Which of 9 crystals of two elements has a longitudinal speed of sound of 3.8 km/s, within 0.1 km/s, is examined here with PBEsol in the unnamed plane-wave code, the longitudinal speed of sound being calculated for one candidate at a time.

The table below lists the known mean atomic mass of each candidate.

```
candidate,mean atomic mass (u)
V4W3 (I4/mmm),108
GaCu7 (Fm-3m),64
FePt3 (Cu3Au type),160
TiO2 (Pnma),27
HfO2 (P2_1/c),70
SiSn (wurtzite),73
RhPb (NiAs type),155
LiAu5 (F-43m),165
VB2 (P6/mmm),24
```

Among crystals of two elements, a higher mean atomic mass has been found in earlier results to go mostly with a lower longitudinal speed of sound, and the selection was guided accordingly.

The search is begun with LiAu5, giving 3.3 km/s. The value is too low, and RhPb, having a lower mean atomic mass of 155 u, is therefore examined. It gives 3.8 km/s. The target of 3.8 km/s is reached within the tolerance, and the search was completed after two runs with this crystal.